### Screening crystals of four elements for a chosen minimum direct gap

There are 12 crystals of four elements to choose from. We want a minimum direct gap of 0.80 eV, with a tolerance of 0.10 eV. CP2K 2026.2 computes one candidate at a time with PBE. We already know the mean atomic mass of every candidate. The table lists these values.

```
candidate    structure  mean atomic mass (u)
ScGaAu2S4        P-3m1                  79.6
AlGaSbP             Pm                  62.4
HfMoPbO6         F-43m                  64.2
CaTiSO2         P4/mmm                  30.4
ScAl4InN6           Cm                  29.3
AlGa3In4N8         P-4                  50.5
Al2In4As3P3       Pmm2                  69.2
Mg4ZrHfO8         C2/m                  35.4
Zn2Hg2SeS3        P3m1                  88.4
YAlGa2N4            Pm                  38.9
BaTiAl2O6       P4/mmm                  33.5
AlInAsP         Pmn2_1                  61.9
```

For crystals of four elements, mean atomic masses and minimum direct gaps mostly move in opposite directions in earlier results. So a higher mean atomic mass points to a smaller minimum direct gap. The choice follows this rule. We start with Mg4ZrHfO8. The result is 4.17 eV. The result lies above the target. So we move to a higher mean atomic mass. Zn2Hg2SeS3, with 88.4 u, gives 0.15 eV. A linear estimate asks for a mean atomic mass of about 79.8 u. Of the remaining crystals, ScGaAu2S4 is nearest, with 79.6 u. This gives 0.79 eV. That is the crystal we wanted. The search took three runs.